The target is a defect formation energy of 3.32 eV, within 0.10 eV. The candidates are 10 sulfur vacancies. They are calculated one after the other with LDA in GPAW. For each candidate, the maximum shift of a host atom is known from earlier calculations. The table shows these values.

```
candidate	crystal structure	defect	max. shift of a host atom (Å)
Ge2TeS	Cm	S vacancy, cell of 35 atoms	0.332
NbWS4	–	S vacancy (next to 2 Nb and 1 W), sheet, cell of 35 atoms	0.090
HfSeS	–	S vacancy, sheet, cell of 35 atoms	0.398
AlGa2InS6	R3	S vacancy (site 2 of 2), cell of 29 atoms	1.016
ZrSiS	P4/nmm	S vacancy, cell of 23 atoms	0.049
Li2S	antifluorite	S vacancy, cell of 47 atoms	0.008
SiGe3Se4S4	P1	S vacancy (site 4 of 4), cell of 35 atoms	0.572
ZrS2	–	S vacancy, sheet, cell of 35 atoms	0.386
Zn2Cd2SeS3	Pmm2	S vacancy (next to 2 Cd and 2 Zn), cell of 31 atoms	0.636
MoS2	–	S vacancy, sheet, cell of 35 atoms	0.068
```

Among sulfur vacancies, those with a larger maximum shift of a host atom mostly have a lower defect formation energy. We use this trend to choose the next candidate.

The first candidate is the S vacancy in AlGa2InS6. Its defect formation energy comes out at 2.46 eV. This is too low. The next candidate should have a smaller maximum shift of a host atom. The S vacancy in Zn2Cd2SeS3, at 0.636 Å, gives 3.24 eV. Its result lies within the tolerance of the target value, 3.32 eV. This crystal is the one sought.